Using PBE in VASP 6.6.1, candidates from 9 crystals of three elements are calculated in turn to find a volume per atom of 16.32 Å³, within 0.30 Å³. Candidates with their known mean atomic mass:

```
candidate         mean atomic mass (u)
Ca2RuO4 (I4/mmm)                  35.0
ZrNb3Si4 (Pmm2)                   60.3
Y3ScO6 (P-3m1)                    40.8
Sm2Fe3Ge5 (Ibam)                  83.1
MgAgP (Pnma)                      54.4
HfGaAu (P-6m2)                   148.4
SiCO4 (I-4)                       17.3
LiTi2O4 (spinel)                  23.8
Ni3PdSi4 (R3)                     49.4
```

Earlier results for crystals of three elements show that those with a higher mean atomic mass mostly have a larger volume per atom. This guides the choice. The first candidate is Ca2RuO4. Its volume per atom comes out as 12.76 Å³. Since the value is too low, Sm2Fe3Ge5 is tried next for its higher mean atomic mass of 83.1 u. It gives 16.97 Å³. A linear estimate from the last two results points to a mean atomic mass near 75.7 u. The closest remaining candidate is ZrNb3Si4, at 60.3 u, which gives 16.44 Å³. This is the crystal sought, and the search ends.